The following question is considered: which of 9 crystals of space group I-4m2 has an effective electron mass of 0.39 mₑ, within 0.07 mₑ? The effective electron mass is obtained with PW91 in SIESTA 5.4.2, one candidate after another. Prior to these calculations, the structures had been relaxed with PBEsol. From earlier calculations, the band gap is known for each of the candidates. The table below gives these values.

| candidate | band gap (eV) |
|---|---|
| Ga5SbAs2P2 | 0.55 |
| Si3GeSn2 | 0.32 |
| Al5SbAs2P2 | 0.96 |
| Mg4CdS5 | 2.84 |
| LiCr4BiO8 | 1.30 |
| KMnAgS2 | 0.84 |
| B5SbAs2P2 | 0.40 |
| KMnAuS2 | 0.49 |
| LaTaSi2O8 | 3.03 |

Earlier results for crystals of space group I-4m2 show that those with a larger band gap mostly have a larger effective electron mass. This is used to guide the choice of candidates. A value of 0.05 mₑ results for Ga5SbAs2P2, the first candidate. Since the value falls short of the target, a candidate with a larger band gap is chosen, namely Al5SbAs2P2 (0.96 eV). The calculation yields 0.37 mₑ. The target of 0.39 mₑ is met within the tolerance, and the search among the crystals ends here.